# Selecting a crystal from crystals that contain nickel by its maximum atomic spin moment

Among 8 crystals that contain nickel, the workflow searches for one with a maximum atomic spin moment of 1.663 μB within 0.070 μB. The maximum atomic spin moment is obtained from SCAN+rVV10 calculations in VASP, one candidate at a time. The following table gives the volume per atom of the candidates, as obtained in earlier calculations.

```
candidate  structure  volume per atom (Å³)
Hf2FeNiO6         R3                 11.20
FeNi          P4/mmm                 10.87
NiO        rock salt                  9.08
NiO             R-3m                  8.94
FeCo2Ni         P2/m                 10.77
FeNiPd2         P2/m                 13.19
FeNiPt2         P2/m                 13.19
NiO        CsCl type                  8.57
```

Previous results for crystals that contain nickel point to a common trend, in which candidates with a larger volume per atom mostly have a larger maximum atomic spin moment. This trend is used to pick the next candidate.

The search begins with Hf2FeNiO6, which gives 3.659 μB. Because the value is too high, the search turns to NiO (R-3m), which has a smaller volume per atom (8.94 Å³). The calculation gives 1.577 μB. By a straight line through the two latest results, the target lies near a volume per atom of 9.03 Å³. So next is NiO (rock salt), at 9.08 Å³: 1.705 μB. The target of 1.663 μB is met by NiO (rock salt), with a calculated value of 1.705 μB.